Which pressure gives Cd2Sn2TeS3 (Pmmm) the lattice parameter b we want

What pressure puts the lattice parameter b of Cd2Sn2TeS3 (Pmmm) at 5.7317 Å? Within 0.0060 Å is good enough. We try settings one by one with WC in SIESTA. We can't pick any setting we like. We can run at 0, 1, 2, 3 and 4 GPa, and only there.

Let's begin at 0 GPa. We get 5.8438 Å. The last value was too high. We know pressure usually shortens the lattice parameters. That tells us the side to search. 1 GPa is next, and it gives 5.8126 Å.

The straight line through the last two results reaches the target near 3.6 GPa. So next is 4 GPa, the closest we have. That gives 5.7311 Å. That is within the tolerance. We stop here.

Let's put all the runs in one table, first to last.

```
pressure (GPa),b (Å)
0,5.8438
1,5.8126
4,5.7311
```